We now use Quantum ESPRESSO 7.5 and PBEsol to find out at what biaxial strain in the (0001) plane the mean nearest-neighbour distance of Na3Sb (P6_3/mmc) comes to 3.0982 Å, allowing a tolerance of 0.0010 Å. Runs are possible at -0.8, 0, +0.8 and +1.6 %, and at no other settings in between or beyond these.

We begin at 0 %, which gives 3.1066 Å. So far the value is too high. Since stretching a crystal usually moves its atoms apart, the next setting to try is -0.8 %, which gives 3.0978 Å. The result is close enough to the target value of 3.0982 Å, so no further runs are needed.